### Tuning the volume per atom of TaS2 (R3m) by strain along [0001] under uniaxial stress

The target is a volume per atom of 19.05 Å³ for TaS2 (R3m), with an accepted deviation of 0.03 Å³. The required strain along [0001] under uniaxial stress is found from a series of r2SCAN+D3(BJ) calculations in the unnamed code. Runs are possible at the following settings only: -3, -2, -1 and 0 %.

Starting at 0 %, the first result is 19.42 Å³. The next setting is -1 %, since the value so far is too high and stretching a crystal usually gives it more volume. The run with -1 % returns 19.23 Å³. A linear estimate places the target at about -1.9 %. Since -2 % is the nearest setting available, the next run is made there, with a result of 19.05 Å³. This is within the tolerance around the target of 19.05 Å³, and the search is ended after three runs.

For reference, all runs are tabulated below in order of execution.

| strain (%) | volume per atom (Å³) |
|---|---|
| 0 | 19.42 |
| -1 | 19.23 |
| -2 | 19.05 |